# The density of WMoN2 (P-6m2) as a function of biaxial strain in the (0001) plane: locating a target value

Our question concerns WMoN2 (P-6m2): which biaxial strain in the (0001) plane yields a density of 12.819 g/cm³ within 0.030 g/cm³? We proceed by running PET-MAD-S 1.6 calculations in UPET. Calculations are available only at -2, -1, 0, +1 and +2 %, so the answer has to be one of these settings.

Starting at 0 %, we find 12.641 g/cm³. With the value too low, the relevant fact is that stretching a crystal usually lowers its density. Accordingly the next run uses -1 %, giving 12.802 g/cm³. We have thus reached 12.819 g/cm³ within the tolerance, and the search finishes here.